**Selecting from crystals of space group I4/m by target density**

This brief searches 13 crystals of space group I4/m for a density of 4.31 g/cm³ within 0.30 g/cm³. Candidates are calculated one by one with r2SCAN+rVV10 in the unnamed code. Known values of mean atomic mass for all candidates are as follows.

| candidate | mean atomic mass (u) |
|---|---|
| CuPb2TeO6 | 70.15 |
| Cu4W | 87.60 |
| Ca2ScVO6 | 27.20 |
| ZrTiPb2O6 | 64.95 |
| MgMoPb2O6 | 63.06 |
| Pt4Mo | 175.25 |
| Sr2TiSnO6 | 43.78 |
| Ca2ZrTiO6 | 31.52 |
| Co4W | 83.91 |
| Ni4Mo | 66.14 |
| Sr2CuTeO6 | 46.24 |
| Mg2ZrTiO6 | 28.37 |
| Cu4Pd | 72.12 |

The choice is guided by earlier results for crystals of space group I4/m: where the mean atomic mass is higher, the density is mostly higher too.

1. A first calculation, for Pt4Mo, gives 19.36 g/cm³.
2. As the value is above the target, Ca2ZrTiO6 is chosen next for its lower mean atomic mass of 31.52 u. It yields 4.34 g/cm³.

The search ends with this crystal, which meets the target after two runs.